**Tuning the density of MgTe (wurtzite) by share of Te replaced by Se**

We search for the share of Te replaced by Se that brings the density of MgTe (wurtzite) to 3.44 g/cm³, with a tolerance of 0.02 g/cm³. Each run uses PBEsol in VASP. Only the settings 0, 25, 50, 75 and 100 % are available for runs.

A first run at 0 % returns 3.77 g/cm³.

The first result, taken at an end of the range, was too high. This leaves only one direction open. Running with 25 % gives 3.69 g/cm³.

Still on the same side of the target, we go on to 75 %. This gives 3.44 g/cm³.

This meets the target of 3.44 g/cm³ within the tolerance, and the search stops.